### Search among crystals of space group P-62m that contain sulfur for a specified elastic constant C13

This entry records the search for a crystal, among 8 crystals of space group P-62m that contain sulfur, with an elastic constant C13 of 40.20 GPa, within 0.80 GPa. The elastic constant C13 is calculated with MACE-MPA-0 in MACE 0.3.16, one candidate at a time.

Previous calculations give the following values of the formation energy for the candidates.

```
candidate   formation energy (eV/atom)
LiY3Se2S3                       −1.504
Hf3As2S3                        −1.100
Hf3Sb2S3                        −0.971
Zr6FeS2                         −0.716
Hf3P2S3                         −1.141
Sc3CuSe2S3                      −1.188
Sc3CuTe2S3                      −1.019
Hf3Bi2S3                        −0.828
```

For crystals of space group P-62m that contain sulfur, previous results show a tendency for the elastic constant C13 to be higher where the formation energy is higher. This is used to guide the search.

Calculated first, Hf3Bi2S3 gives an elastic constant C13 of 50.16 GPa. Too high, so Hf3Sb2S3 is tried next, with a lower formation energy of −0.971 eV/atom. Its result is 40.34 GPa. The deviation from the target is within the tolerance, which identifies this crystal as the one sought.